**Change in volume per atom across selenium-doped crystals: finding a suitable candidate**

Among 11 selenium-doped crystals, we want the one whose change in volume per atom lies within 0.100 % of 8.882 %. We calculate the change in volume per atom for one candidate at a time with r2SCAN, using the unnamed plane-wave code.

From earlier calculations, the distance to the site's neighbours of each candidate is already known:

```
candidate,crystal structure,defect,mean distance to neighbours (Å)
W2MoN3,P-6m2,"Se-doped, +2% biaxial strain in the (0001) plane, cell of 24 atoms",2.4134
CdSiAs2,I-42d,"Se-doped, cell of 32 atoms",2.6149
BeCd3S4,P-43m,"Se-doped, cell of 32 atoms",2.2880
Y2O3,Ia-3,"Se-doped, cell of 40 atoms",2.6786
ZnTe,P6_422,"Se-doped, cell of 24 atoms",2.5493
In3SbAs2,Pm,"Se-doped, cell of 24 atoms",2.7793
AlGa2As2P,P3m1,"Se-doped, cell of 24 atoms",2.5483
AuSnSb,P2_13,"Se-doped, cell of 24 atoms",2.7610
CaMoO4,I4_1/a,"Se-doped, cell of 24 atoms",2.2871
Hf2TiNb3N6,P3m1,"Se-doped, cell of 48 atoms",2.4337
LaMo6S8,R-3,"Se-doped, cell of 30 atoms",2.6225
```

For selenium-doped crystals, previous results indicate that the change in volume per atom mostly falls as the distance to the site's neighbours rises: a larger distance to the site's neighbours tends to mean a smaller change in volume per atom. The choice of candidate follows this trend.

First up is Se-doped Y2O3, with a calculated change in volume per atom of 2.908 %. To bring the value up toward the target, we try a smaller distance to the site's neighbours. Se-doped BeCd3S4, at 2.2880 Å, gives 0.894 %. The result for Se-doped BeCd3S4 moved away from the target, against the rule of thumb, so distance to the site's neighbours is not all that counts. The search continues. Since the value is too low, the next choice is Se-doped CaMoO4, whose distance to the site's neighbours of 2.2871 Å is smaller. It yields 8.928 %. This crystal falls within the tolerance of the target, so the search ends with it.